Tuning the mean nearest-neighbour distance of TlBiSe2 (R-3m) by biaxial strain in the (0001) plane

I sought the biaxial strain in the (0001) plane at which the mean nearest-neighbour distance of TlBiSe2 (R-3m) comes to 3.0283 Å with a tolerance of 0.0010 Å, running PBEsol calculations in CP2K at several settings. The available data are limited to the settings -1, 0, +1 and +2 %.

The first run, at 0 %, gives 3.0374 Å.
The value so far is too high. Since stretching a crystal usually moves its atoms apart, I move to -1 %, which gives 3.0290 Å.
That is close enough to 3.0283 Å, and the search is complete.